Which of 14 crystals of two elements has a minimum direct gap of 2.325 eV, within 0.100 eV? We calculate the minimum direct gap for one candidate at a time with rev-vdW-DF2 in VASP. All crystal structures had been relaxed with PBEsol before these calculations.

The table gives the known mean atomic mass of each candidate.

```
candidate    structure  mean atomic mass (u)
ZnSe       zinc blende                    72
Nb2S5             Pmmn                    49
SiGe             P-3m1                    50
TiO2            P2_1/c                    27
ZnTe          wurtzite                    96
ZnSe          wurtzite                    72
ZnS                R3m                    49
ZrO2            P2_1/c                    41
GaAs       zinc blende                    72
SiC             P6_3mc                    20
Ga2O3             R-3c                    37
Si13Ge             R3m                    31
Si3Ge5              Pm                    56
SiO2              C2/c                    20
```

Earlier results for crystals of two elements link the two properties: a higher mean atomic mass usually means a smaller minimum direct gap. We use this to choose. The first calculation, for SiGe, gives a minimum direct gap of 0.311 eV. The value is too low. Next comes SiC, whose mean atomic mass is lower, at 20 u. It gives 3.373 eV. A linear estimate from the last two points gives a mean atomic mass of about 30 u. Of those left, Si13Ge comes nearest, with 31 u. It gives 1.422 eV. The last two results, joined by a straight line, point to a mean atomic mass of about 26 u. Nearest among the remaining crystals is TiO2, with 27 u. Its result is 2.292 eV. So this crystal is the one. The search took four runs.